Calculations with Stillinger-Weber in LAMMPS were used to find the strain along [0001] under uniaxial stress at which the volume per atom of Cd6TeSe3S2 (P31m) came to 27.43 Å³, to within 0.03 Å³. Runs were available for -1.2, 0, +1.2 and +2.4 %, and only for these.

The first run, at 0 %, gave 27.63 Å³.

It is known that stretching a crystal usually gives it more volume. With the value too high, -1.2 % was chosen next and gave 27.45 Å³. This lay close enough to 27.43 Å³, and the search was ended after two runs.